Which of 13 crystals that contain beryllium has a mean nearest-neighbour distance of 2.473 Å, within 0.020 Å? We calculate the mean nearest-neighbour distance for one candidate at a time with PBEsol in GPAW 26.7.0. The mean atomic mass of every candidate is known in advance. It is listed below.

```
candidate   structure  mean atomic mass (u)
MnBe12         I4/mmm                    13
BeSnPbSe3        P3m1                    95
ZnBe3Te4        P-43m                    75
Be12Co         I4/mmm                    13
Be4HgTe5        I-4m2                    87
ZnBeSe2          P3m1                    58
ZnBe2            C2/c                    28
Be2SiSnAs4        I-4                    58
BeSiN2          I-42d                    16
Be2SiGeP4         I-4                    30
TaVBe2C2        P-6m2                    46
CsBe4P3        P4/mmm                    33
BeHgS2          P-4m2                    68
```

Earlier results on crystals that contain beryllium show mean atomic mass and mean nearest-neighbour distance rising together in most cases. So a higher mean atomic mass points to a larger mean nearest-neighbour distance.

Be12Co is tried first. Its mean nearest-neighbour distance is 2.125 Å. The result falls short of the target, so a higher mean atomic mass is needed. Be2SiSnAs4 has 58 u and gives 2.308 Å. Since the value is too low, the next candidate has a higher mean atomic mass. That is ZnBe3Te4, with 75 u. Its result is 2.464 Å. The target was 2.473 Å, and this crystal meets it. We stop after three runs.